# Finding the biaxial strain in the (010) plane that gives Al2GaInN4 (Pm) a chosen band gap

The question here is which biaxial strain in the (010) plane sets the band gap of Al2GaInN4 (Pm) to 2.747 eV, within 0.020 eV, and we answer it with HSE06@PBE calculations in GPAW 26.7.0. A relaxation with PBEsol provides the crystal structures used here. The available settings are 0, +0.75, +1.5 and +2.25 %, and no others.

At +2.25 %, the first run yields 2.500 eV. A first result below the target at the outermost setting leaves only one direction open. The search therefore turns to +1.5 % and finds 2.630 eV. From a linear estimate through the last two runs, the target lies at about +0.82 %. The closest setting we can use is +0.75 %, which gives 2.754 eV. This is close enough to the target of 2.747 eV, which ends the search after three runs.